### Picking one of the crystals of space group Cmmm by its net spin moment per atom

Question: which of these 14 crystals of space group Cmmm reaches a net spin moment per atom of 0.33 μB, within 0.08 μB? We answer it with PBEsol in VASP 6.6.1, one candidate per run. The table below shows the mean nearest-neighbour distance for each candidate. These values come from earlier calculations.

```
candidate  mean nearest-neighbour distance (Å)
MnWO4                                    1.948
CoNi3                                    2.437
Fe2CoAg                                  2.435
Fe4Co3Ni                                 2.419
InCuF4                                   2.125
Fe3Co                                    2.415
HfNb2VO8                                 2.008
MnCo                                     2.401
BaCr3O4                                  2.061
HfTi2TaO8                                1.991
Mn3GaCo4                                 2.425
Ni3Cu                                    2.456
CrRhS2O2                                 2.066
HfTi2MoO8                                1.979
```

This rule holds for crystals of space group Cmmm in earlier results: if the mean nearest-neighbour distance is larger, the net spin moment per atom is mostly larger too. It guides the search.

1. Candidate 1 is HfNb2VO8. We get a net spin moment per atom of 0.23 μB.
2. This falls short. We try CrRhS2O2, with a larger mean nearest-neighbour distance of 2.066 Å. It gives 0.33 μB.

The search ends here, after two runs. This is the crystal we looked for.